**Searching crystals that contain indium for a target volume per atom**

Below, 11 crystals that contain indium are examined one at a time until one has a volume per atom within 0.600 Å³ of 28.911 Å³. Each volume per atom is calculated with MACE-MPA-0+D3(BJ) in MACE.

The table below gives the mean atomic mass of every candidate, which is known beforehand.

```
candidate,structure,mean atomic mass (u)
AlInSe2,Cm,75
In4Te3S3,Cm,94
LiInBi7SbTe14,Pm,146
ScAl2InSe6,Cm,69
ScAlGaInO6,R3,35
Ga3In3TeSe5,Cm,90
MgIn2Se4,R-3m,81
GaIn5As2P4,Pm,76
AlGaIn2N4,Pm,48
AlInBAs2P,C222_1,56
ScInCu2O4,P2/m,44
```

Among crystals that contain indium, a higher mean atomic mass has mostly gone with a larger volume per atom in earlier results. We use this to pick the next candidate.

1. The search begins with AlGaIn2N4, and the result is 13.060 Å³.
2. Since the value falls short of the target, In4Te3S3 was taken next because of its higher mean atomic mass of 94 u. The result is 26.440 Å³.
3. The value lies below the target. The next candidate, LiInBi7SbTe14, has a higher mean atomic mass of 146 u and yields 32.328 Å³.

No candidate was found. Going by the results collected and the rule used to choose candidates, a crystal that meets the target would have a mean atomic mass between 94 u and 146 u. None of the candidates still untried falls there. The best result, 26.440 Å³, belongs to In4Te3S3.